The aim is to find the volume per atom at which Ti (diamond) has a pressure of -0.1 GPa to within 0.3 GPa, using BLYP in VASP. We can carry out calculations at 21.748, 22.737, 23.726, 24.714, 25.703, 26.691 and 27.68 Å³, and at no other settings.

The first run, at 22.737 Å³, gives 2.7 GPa. At this stage the value is too high. Given that a smaller volume means a higher pressure, the next setting is 23.726 Å³, at 1.2 GPa. From the last two runs, a linear estimate gives roughly 24.58 Å³. The run at 24.714 Å³, the closest available, yields 0.0 GPa. That is within the tolerance of the target, so the search stops here.